Using PBE in Quantum ESPRESSO 7.5, the band gap is calculated for candidates from a set of 11 crystals that contain cadmium, one after another, until one reaches 0.95 eV within 0.08 eV. Structural relaxation was done separately, with PBEsol, before the properties were calculated.

The mean atomic mass of each candidate is already known and is listed in the table below.

```
candidate   structure  mean atomic mass (u)
Cd2SeS           R-3m                    84
Mg3CdH2F6        C2/m                    25
CdPb3Se4         R-3m                   131
CdSnO3            R32                    56
CaCdSnH2         P3m1                    55
Zn3CdS4            Pm                    55
HfZnCd           Imma                   119
CdZnS2          P-4m2                    60
Mg3CdO4         Pm-3m                    31
Mg3CdSeS3        Pmm2                    45
Mg2Cd4SeS5       P3m1                    61
```

The choice is guided by earlier results for crystals that contain cadmium, in which a higher mean atomic mass was mostly accompanied by a smaller band gap.

The calculation for Mg3CdSeS3, the first candidate, gives 2.08 eV. Because the last result is too high, the search moves to a crystal with a higher mean atomic mass, namely CdZnS2 (60 u). The result is 1.51 eV. The last two results, joined by a straight line, indicate a mean atomic mass of about 75 u. The next candidate is therefore Cd2SeS, whose mean atomic mass of 84 u is closest, and the calculation gives 0.00 eV. From the last two results, a linear estimate puts the target at a mean atomic mass of about 69 u. The best match among the remaining candidates is Mg2Cd4SeS5, with 61 u. It gives 1.04 eV. The search ended without a match. Judging from the results so far and the rule that guided the search, the sought crystal should have a mean atomic mass between 61 u and 84 u, but none of the untried candidates falls in that range. The closest result, 1.04 eV, belonged to Mg2Cd4SeS5.